**Cs2SnPbCl6 (P4/mmm): setting the band gap by share of Cl replaced by I**

Target: a band gap of 0.86 eV for Cs2SnPbCl6 (P4/mmm), within 0.03 eV. The setting varied is share of Cl replaced by I, and each run uses PBE in VASP. The available settings are limited to 0, 16.7, 50, 83.3 and 100 %.

The search starts at 50 %, which gives 1.07 eV.

The value is too high. With only one run the direction is unknown, so a second run follows at 0 %, giving 1.46 eV.

By a linear estimate the target lies at about 77 %. The nearest setting is 83.3 %, and it returns 1.03 eV.

That moved towards the target but fell short. Going further, to 100 %, gives 0.87 eV.

That is close enough to 0.86 eV, and the search finishes here.